At which biaxial strain in the (0001) plane does the minimum direct gap of AlBPN (P-6m2) reach 0.85 eV, within 0.01 eV? I ran LDA calculations in FLEUR MaX-R8.1 to find out. Before these calculations, the structures had been relaxed with PBE+D3(BJ). The runs are limited to the following settings: -2.4, -1.6, -0.8 and 0 %.

The first calculation, at 0 %, gives 0.95 eV. First run: an extreme setting, and the value is too high. There is nothing further out in that direction, so the search moves the other way. -0.8 % gives 0.92 eV.

A linear estimate gives about -2.67 %. The closest available setting is -2.4 %, with 0.85 eV. This one is inside the tolerance, and the search ends with three runs.